The question is which of 10 crystals that contain fluorine has a minimum direct gap of 7.98 eV, within 0.30 eV. We calculate the minimum direct gap one candidate at a time with rSCAN in VASP.

For each candidate, the volume per atom from earlier calculations is listed below.

| candidate | volume per atom (Å³) |
|---|---|
| KF (rock salt) | 18.60 |
| AgHF2 (R-3m) | 13.79 |
| Rb2InAgF6 (Fm-3m) | 17.61 |
| CdF2 (fluorite) | 13.07 |
| LiBF4 (P-43m) | 9.43 |
| HfNF (half-Heusler) | 11.13 |
| Cd2HgF6 (P-3m1) | 13.47 |
| Mg2ScSe3F (P-6m2) | 18.33 |
| NbO2F (P4/mmm) | 15.12 |
| ZnF2 (rutile) | 11.51 |

For crystals that contain fluorine, earlier results point to a trend: as the volume per atom goes up, the minimum direct gap mostly goes down. So a larger volume per atom suggests a smaller minimum direct gap, and we pick accordingly.

The first candidate is LiBF4, and its minimum direct gap comes out at 10.42 eV.

The result is above target, so a larger volume per atom is called for. ZnF2 has 11.51 Å³ and comes out at 4.20 eV.

Linear estimate from the last two results: a volume per atom of about 10.25 Å³. Among the candidates left, HfNF is closest (11.13 Å³) and gives 4.69 eV.

Summary of where the search ended: after three runs, the results and the guiding rule point to a volume per atom between 9.43 Å³ and 11.13 Å³. None of the candidates we have not yet tried sits in that window. For reference, the nearest value we found was 10.42 eV, for LiBF4.